For In2TeS (Ama2), we want a mean nearest-neighbour distance of 2.7340 Å (within 0.0020 Å) and ask which pressure gives it. Calculations with LDA in VASP were used to find out. Only the settings 0, 2, 4 and 6 GPa were possible for the runs.

The run at 6 GPa comes out at 2.7042 Å.

Our current value is too low. From physics we expect that pressure usually brings the atoms closer together. Following that, we chose 2 GPa, and it gave 2.7327 Å.

That does it. 2 GPa gives 2.7327 Å, and we reached the target of 2.7340 Å in two runs.